### Looking through crystals of space group P4/mmm that contain palladium for the volume per atom we are after

The goal is a volume per atom of 23.2 Å³, within 0.7 Å³. The candidates are 11 crystals of space group P4/mmm that contain palladium. We compute them one by one using PBE in the unnamed plane-wave code. We do know the mean atomic mass of every candidate. The table lists it:

| candidate | mean atomic mass (u) |
|---|---|
| KMgPd3 | 76.5 |
| PdSn2Se5 | 92.3 |
| Al4NiPd3 | 60.7 |
| NaPdC | 47.1 |
| Be2Pd | 41.5 |
| PdPt2 | 165.5 |
| Zr2PdSi4Ge | 59.2 |
| CoPdGe3 | 76.6 |
| PdIr3B | 138.8 |
| AgPdS2 | 69.6 |
| PdPt2Se3 | 122.2 |

Among crystals of space group P4/mmm that contain palladium, earlier results link the two properties. A higher mean atomic mass mostly comes with a larger volume per atom. That guides the next choice. We start with Zr2PdSi4Ge. The result is 16.6 Å³. The result is too low, so the next mean atomic mass should be higher. PdSn2Se5 has 92.3 u. It gives 37.2 Å³. A linear estimate from the last two points says the mean atomic mass should be about 69.8 u. The closest remaining candidate is AgPdS2, with 69.6 u. Its result is 17.1 Å³. The last two results define a straight line. That line reaches the target near a mean atomic mass of 76.5 u. So we take KMgPd3, at 76.5 u, and get 22.8 Å³. That is close enough to the target. This crystal is the one, and it took four runs to find.